We look for a crystal among 9 crystals of space group P4/nmm whose linear thermal expansion coefficient at 300 K is 30.18 ×10⁻⁶/K, to within 0.40 ×10⁻⁶/K. Each candidate is calculated in turn, using PBEsol in Quantum ESPRESSO 7.5.

The candidates and their bulk moduli, known from earlier calculations, are shown in the table below.

```
candidate	bulk modulus (GPa)
NaAlSi	42.0
LiBeP	64.8
CsLiSe	20.5
PbBrF	47.2
RbLiSe	23.7
BaICl	29.1
KLiSe	26.7
NaLiSe	31.6
BaAgSF	61.5
```

The choice of candidates follows a trend seen in earlier results for crystals of space group P4/nmm. In these, a higher bulk modulus usually comes with a smaller linear thermal expansion coefficient at 300 K.

The first candidate is RbLiSe. Its linear thermal expansion coefficient at 300 K comes out as 28.67 ×10⁻⁶/K.

The value is below the target. The next candidate needs a lower bulk modulus. CsLiSe has 20.5 GPa and gives 30.20 ×10⁻⁶/K.

This matches the target of 30.18 ×10⁻⁶/K within the tolerance. It is the crystal that was sought.